## Finding the pressure that gives NiCu2Se3 (P-6m2) the mean nearest-neighbour distance I want

To find the pressure at which NiCu2Se3 (P-6m2) has a mean nearest-neighbour distance of 2.3280 Å (within 0.0020 Å), I ran a series of SevenNet-l3i5 calculations with SevenNet. The calculations can only be done at 0, 1.5, 3, 4.5 and 6 GPa, not at values in between.

The first run, at 0 GPa, gives 2.3535 Å.

The value so far is too high, and since pressure usually brings the atoms closer together, the next setting to try is 3 GPa, which gives 2.3294 Å. The result is within the tolerance, which ends the search after two runs.